Out of 11 crystals of space group R3m we seek one whose Young's modulus is 125.3 GPa to within 10.0 GPa, computing the Young's modulus for one candidate at a time with PET-OMat-S in UPET.

The following values of mean nearest-neighbour distance come from earlier calculations on the candidates.

| candidate | mean nearest-neighbour distance (Å) |
|---|---|
| Hf2Nb2RuN5 | 2.1954 |
| Sc4Al2InN7 | 2.1933 |
| Al2In3As3P2 | 2.5184 |
| Si6SnC | 2.1648 |
| AlBAsN | 1.8038 |
| Ga4Sb2PN | 2.3483 |
| Al5NiRu | 2.6035 |
| TiCoNi3Si10 | 2.3376 |
| Fe2CoNi2 | 2.5009 |
| MgZn3Cd3Se7 | 2.5458 |
| AlCoCu2 | 2.5061 |

For crystals of space group R3m, earlier results suggest that the mean nearest-neighbour distance and the Young's modulus mostly move in opposite directions. Candidates with a larger mean nearest-neighbour distance are therefore expected to have a lower Young's modulus.

1. We start with Al5NiRu. Its Young's modulus comes out as 102.7 GPa.
2. The value is too low, so the search turns to a smaller mean nearest-neighbour distance: MgZn3Cd3Se7, at 2.5458 Å, gives 51.0 GPa.
3. MgZn3Cd3Se7 takes the value further from the target, not closer, which shows that the mean nearest-neighbour distance is only part of the picture. The search carries on. Because the last result falls short of the target, Ga4Sb2PN is taken next for its smaller mean nearest-neighbour distance of 2.3483 Å. Its result is 32.1 GPa.
4. The rule of thumb fails for Ga4Sb2PN, whose result moved away from the target. The mean nearest-neighbour distance is not all that counts, and further candidates are tried. Since the value is too low, the next crystal should have a smaller mean nearest-neighbour distance. The choice is Si6SnC, at 2.1648 Å, and it yields 129.2 GPa.

This value satisfies the tolerance, and the search among the crystals stops with this one.